### Finding the biaxial strain in the (100) plane that gives Cu2P2O7 (C2/m) a chosen band gap

The question: at which biaxial strain in the (100) plane does the band gap of Cu2P2O7 (C2/m) reach 1.685 eV, within 0.004 eV? Calculations with PBE+U+D3(BJ) in GPAW answer it. These calculations use structures that were relaxed with PBEsol. Runs are available only at -1, -0.5, 0, +0.5 and +1 %.

First run: at +0.5 %, the result is 1.643 eV. The value lies below the target. One point does not fix the direction. So we try -0.5 % next, which gives 1.685 eV. The result is close enough to 1.685 eV. The search is complete after two runs.